# Matching the mean nearest-neighbour distance of Sn2Pb2Se3S (I4/mmm) to a target by changing the pressure

The aim is to find the pressure at which Sn2Pb2Se3S (I4/mmm) has a mean nearest-neighbour distance of 3.0172 Å, to within 0.0020 Å. Calculations use PBE in the unnamed code. Runs are possible only at 0, 0.5, 1, 1.5 and 2 GPa.

A first calculation at 1 GPa yields 2.9972 Å.

The current result is too low. It is known that pressure usually brings the atoms closer together. This points to 0 GPa, which gives 3.0161 Å.

This is within the tolerance, so the search ends.